Search over the biaxial strain in the (0001) plane for a target minimum optical phonon frequency in TiSiC2 (P3m1)

Calculations with PBEsol (VASP) are used to find the biaxial strain in the (0001) plane that brings the minimum optical phonon frequency of TiSiC2 (P3m1) to 198.3 cm⁻¹, within 1.0 cm⁻¹. Calculations are available only at the following settings: -0.75, 0, +0.75 and +1.5 %.

The first setting, 0 %, yields 200.3 cm⁻¹. Since the value is too high and its dependence on the setting is unknown, a second point at -0.75 % is calculated: 194.9 cm⁻¹. The search terminates with no qualifying setting. Between the neighbouring settings -0.75 % and 0 % the result crosses the target of 198.3 cm⁻¹, but both values miss it by more than the tolerance. 0 % comes closest with 200.3 cm⁻¹, and linear interpolation locates the target at roughly -0.28 %.